# Search over thickness of a film with (110) faces for the mean nearest-neighbour distance of WSiGe (I4mm)

Target: mean nearest-neighbour distance of 2.5491 Å for WSiGe (I4mm), within 0.0008 Å. Setting to vary: thickness of a film with (110) faces. Calculations with PBEsol in VASP. The available settings are 4.6, 6.9, 9.2 and 11.5 Å. Nothing in between can be run.

First run at 6.9 Å: 2.5414 Å. Value too low so far. Direction unknown, so tried 4.6 Å. Got 2.5328 Å. Last step made it worse. Reversed to 9.2 Å. Value: 2.5444 Å. Good direction. Not enough. Tried 11.5 Å: 2.5496 Å. This is within the tolerance of the target. The search ends.

Here are the runs in the order they were done.

```
thickness (Å)	mean nearest-neighbour distance (Å)
6.9	2.5414
4.6	2.5328
9.2	2.5444
11.5	2.5496
```